Of 12 crystals that contain oxygen, I want the one whose band gap is 4.604 eV, within 0.100 eV. Calculations with optB88-vdW+U in VASP are done for one candidate at a time. The crystal structures had been relaxed with PBE before these calculations. The candidates and their known mean atomic masses are:

| candidate | mean atomic mass (u) |
|---|---|
| MgO (rock salt) | 20 |
| Sr2ZrTiO6 (P4/mmm) | 41 |
| NbO2 (rutile) | 42 |
| ZnO (rock salt) | 41 |
| Ce2ZrCoO6 (Fm-3m) | 53 |
| NiO (R-3m) | 37 |
| BaSrZrTiO6 (Pmmm) | 46 |
| TaO2 (rutile) | 71 |
| VO2 (rutile) | 28 |
| Ba2ZrTiO6 (P4/mmm) | 51 |
| HfTiNbO6 (Imm2) | 46 |
| HfNbSnO6 (Imm2) | 54 |

For crystals that contain oxygen, those whose mean atomic mass is higher have mostly had a band gap that is smaller, according to earlier results. That guides which candidate comes next.

The calculation for BaSrZrTiO6, the first candidate, gives 2.641 eV. The value falls short, so I move to VO2, where the mean atomic mass is lower (28 u). It gives 0.000 eV. The result for VO2 moved away from the target, against the rule of thumb, so mean atomic mass is not all that matters. The search continues. Since the value is too low, a lower mean atomic mass is needed. MgO has 20 u and gives 4.645 eV. This is the crystal that was looked for, so the search ends here.